Among 11 crystals of four elements, we look for a Debye temperature of 528.0 K, within 20.0 K. Calculations with PBEsol in the unnamed plane-wave code handle one candidate at a time. Before any calculation, the mean atomic mass of every candidate is at hand:

```
candidate            mean atomic mass (u)
Ba3ZrSn2O9 (P4/mmm)                 58.98
BaCaSn2O6 (P4/mmm)                  51.08
Mg2Zn3TeSe4 (R3m)                   68.82
NiCuPd4Sn2 (Pmmm)                   98.17
Lu2MgHfO6 (R3)                      64.87
GaCdCuS3 (Cm)                       56.98
NbW2CN2 (P-6m2)                     83.44
Mg2SiGeO6 (R3)                      24.53
ScAlInN3 (P3m1)                     38.13
HfMoCO (P3m1)                       75.61
RbPb2AsBr2 (P-6m2)                 122.43
```

In earlier results for crystals of four elements, those with a higher mean atomic mass mostly had a lower Debye temperature. This rule shapes which candidate comes next.

The first candidate is Lu2MgHfO6. Its Debye temperature comes out at 415.5 K. That is too low, so the next candidate should have a lower mean atomic mass. The choice is BaCaSn2O6, whose mean atomic mass is 51.08 u. It gives 519.1 K. That result is close enough to the target of 528.0 K. The search ends with this crystal.